The task is to find, among 13 crystals that contain bromine, one with a band gap of 3.406 eV, within 0.100 eV. Candidates are calculated one after another with PBEsol in CP2K. From earlier calculations we already know the formation energy of every candidate, as the following table shows.

```
candidate    structure  formation energy (eV/atom)
CsKIBr            P4mm                      -1.738
Cs2Cd2Br5Cl     I4/mmm                      -1.457
Cs2SnPbBr6      P4/mmm                      -1.440
Rb12IBr10Cl       C2/m                      -1.894
RbCdBr3       P6_3/mmc                      -1.414
Au2IBr             R3m                       0.080
Cs2AgBiBr6      P4/mmm                      -1.227
Cs2TeBrCl5        I4mm                      -1.380
Ni2AsBr          P-6m2                      -0.101
K3IBr2           P-6m2                      -1.785
NaMgHBr2          Pmmm                      -1.134
Ni2SbBr          P-6m2                      -0.006
Ca2BrN            R-3m                      -1.567
```

For crystals that contain bromine, earlier results suggest that the band gap is mostly smaller where the formation energy is higher. We use this as a guide.

The first candidate is Ni2AsBr, and its band gap comes out as 0.000 eV. This is too low, so we move to a crystal with a lower formation energy: Ca2BrN, with -1.567 eV/atom. It gives 2.613 eV. The result lies below the target, so we pick Rb12IBr10Cl, whose formation energy of -1.894 eV/atom is lower. Its result is 3.594 eV. From a straight line through the two most recent results, the target corresponds to a formation energy of about -1.831 eV/atom. The closest remaining crystal is K3IBr2 (-1.785 eV/atom), with a result of 3.348 eV. This crystal therefore meets the target of 3.406 eV, and the search is complete.